The goal is the strain along [001] under uniaxial stress at which Ca3SbN (Pm-3m) has a volume per atom of 22.40 Å³, to within 0.02 Å³. Runs use PBEsol in Quantum ESPRESSO. Runs are restricted to -1.6, -0.8, 0, +0.8 and +1.6 %, and no other settings can be requested.

We start at 0 % and obtain 22.17 Å³. The value so far is too low. Since stretching a crystal usually gives it more volume, the next setting is +0.8 %, which gives 22.28 Å³. A straight line through the last two runs reaches the target at about +1.67 %. The nearest available setting is +1.6 %, which gives 22.40 Å³. That is close enough to the target of 22.40 Å³, and no further runs are needed.

The runs discussed on this page are summarised in the table below, in the order they were made.

```
strain (%)  volume per atom (Å³)
0                          22.17
0.8                        22.28
1.6                        22.40
```